## Finding the pressure that gives SnO (Pmn2_1) a set lattice parameter a

At which pressure does SnO (Pmn2_1) reach a lattice parameter a of 3.4033 Å, within 0.0020 Å? rVV10 calculations in the unnamed plane-wave code answer this. Only the settings 0, 1, 2 and 3 GPa are available for runs.

At 0 GPa: 3.4095 Å. Because pressure usually shortens the lattice parameters, a value that is too high calls for 2 GPa. Result: 3.3886 Å. The last two runs, joined by a straight line, point to about 0.6 GPa. At 1 GPa, the closest available, the result is 3.3991 Å. Neither 0 GPa nor 1 GPa, adjacent settings whose results straddle 3.4033 Å, is within the tolerance. The nearer result is that of 1 GPa, 3.3991 Å, and interpolating between the two gives roughly 0.6 GPa.